Selecting from crystals that contain lanthanum by band gap

For 9 crystals that contain lanthanum, the question is which one has a band gap of 3.404 eV, give or take 0.200 eV. The band gap of each candidate is calculated in turn with TPSS in VASP. The geometries come from an earlier relaxation with PBEsol. Already available for all candidates is the mean atomic mass, given in this table.

| candidate | structure | mean atomic mass (u) |
|---|---|---|
| LaYSc2O6 | Pmn2_1 | 41.37 |
| LaNbO4 | P-4m2 | 49.30 |
| LaGaO3 | cubic perovskite | 51.33 |
| LaYAl2O6 | Fm-3m | 37.78 |
| La4B2N3O2 | Cm | 59.21 |
| LaLuAl2O6 | Fm-3m | 46.38 |
| LaScO3 | Pnma | 46.37 |
| LaFe4Sb12 | Im-3 | 107.26 |
| LaZnAgAs2 | P3m1 | 92.40 |

Earlier results for crystals that contain lanthanum show that those with a higher mean atomic mass mostly have a smaller band gap. This guides the choice of candidates.

1. The first candidate is LaZnAgAs2, and its band gap comes out as 0.324 eV.
2. With the result too low, LaGaO3 follows, having a lower mean atomic mass of 51.33 u. It gives 3.416 eV.

The search ends here, since this crystal meets the target of 3.404 eV.